Which of 10 crystals that contain indium has a band gap of 2.6 eV, within 0.1 eV? Each candidate is calculated in turn. The calculations use revPBE in GPAW. The structures used here come from an earlier relaxation with PBEsol. The table below gives the known mean atomic mass of each candidate.

```
candidate     structure  mean atomic mass (u)
YGa2InO6            R32                  43.9
In3SbP2            P3m1                  88.0
ScIn3Cu4O8         P2/m                  48.2
AlInO3              R3c                  38.0
InTe           P6_3/mmc                 121.2
InP         zinc blende                  72.9
AlIn3N4              Pm                  53.4
BaZrIn6          P4/mmm                 114.7
ScIn2BiO6         P-3m1                  58.0
La2TiInO6        P4/mmm                  53.7
```

The candidates are crystals that contain indium. For such crystals that contain indium, earlier results link a higher mean atomic mass with a smaller band gap in most cases. The choice relies on this link.

First candidate: AlIn3N4. The calculation gives 0.4 eV.

This lies below the target. The search moves to a lower mean atomic mass. The candidate is AlInO3 (38.0 u), and it gives 2.6 eV.

This is the crystal sought. The search is complete.